### Finding the strain along [11-20] under uniaxial stress that gives Os (hcp) a chosen Fermi velocity

This record follows a search for the strain along [11-20] under uniaxial stress that brings the Fermi velocity of Os (hcp) to 8.122 ×10⁵ m/s, within 0.007 ×10⁵ m/s. All runs used LDA in Quantum ESPRESSO 7.5. Results can be looked up for the settings -2, -1, 0, +1 and +2 %, but not for any intermediate setting.

The first run, at 0 %, gives 8.092 ×10⁵ m/s.

That is too low, and one run alone does not show which way to go, so a second run is made at +2 %. It gives 8.020 ×10⁵ m/s.

Drawing a straight line through the last two results, we expect the target at about -0.8 %. The run at -1 %, the nearest setting we can use, gives 8.125 ×10⁵ m/s.

Since this is within the tolerance, the search is complete.